Target: a density of 3.633 g/cm³, within 0.200 g/cm³. The candidates are 14 crystals that contain tellurium. Their density is calculated one by one with PBEsol in Quantum ESPRESSO 7.5. The table below gives the known mean atomic mass of each candidate.

```
candidate    structure  mean atomic mass (u)
K2TeO3             P-3                 42.30
CaMgTe2           P3m1                 79.90
MgHgTeSe           R3m                107.87
Rb6TeSe2          Immm                 88.71
Al2TeC           I-42d                 48.39
Sn5TeSe2S2        Imm2                 94.32
Hg4Te2SeS           P1                146.07
Hg4TeSeS2           Cm                134.13
CaAlInTe2S2         C2                 71.60
PtTeSe            P3m1                133.88
Pd2TeSe3          P2_1                 96.23
Cd4TeSe3            Cm                101.77
Ca3Te2Se         P-6m2                 75.73
Cd4TeSe2S         P3m1                 95.91
```

The candidates are crystals that contain tellurium. For such crystals that contain tellurium, earlier results link a higher mean atomic mass with a higher density in most cases. The choice relies on this link.

First candidate: MgHgTeSe. The calculation gives 5.815 g/cm³.

Too high. The next pick is Ca3Te2Se, whose mean atomic mass is lower, at 75.73 u. The result is 4.271 g/cm³.

A straight line through the last two results puts the target at a mean atomic mass of about 62.45 u. Of the remaining candidates, CaAlInTe2S2 comes nearest, at 71.60 u. It gives 3.981 g/cm³.

That is too high. The next candidate has a lower mean atomic mass. It is Al2TeC, with a mean atomic mass of 48.39 u. It gives 4.344 g/cm³.

Against the rule of thumb, Al2TeC moved the value away from the target. The mean atomic mass does not settle everything. The search carries on. Since the value is too high, a candidate with a lower mean atomic mass follows, namely K2TeO3 with 42.30 u. The calculation gives 3.543 g/cm³.

It matches the target of 3.633 g/cm³. The search stops after five runs.